Calculations with r2SCAN, run in VASP, can tell us at which share of Ga replaced by B the lattice parameter a of GaAlN2 (P3m1) comes to 3.00 Å, within a tolerance of 0.02 Å. The calculations can only be carried out at a fixed set of settings, namely 0, 33.3, 66.7 and 100 %.

At 100 %, the starting point, the result is 2.86 Å. The first run already used a setting at one end of the available range, and its result came out too low. That leaves only settings on one side to try, so the next run uses 66.7 %. It gives 2.94 Å. Drawing a straight line through the two most recent results points to about 42 %. We take the closest setting, 33.3 %, and get 3.05 Å. No available setting hits the target. The neighbouring settings 33.3 % and 66.7 % bracket 3.00 Å, yet both results miss it by more than the tolerance allows. The nearest is 33.3 %, which gives 3.05 Å, and a linear estimate between them places the target at roughly 48 %.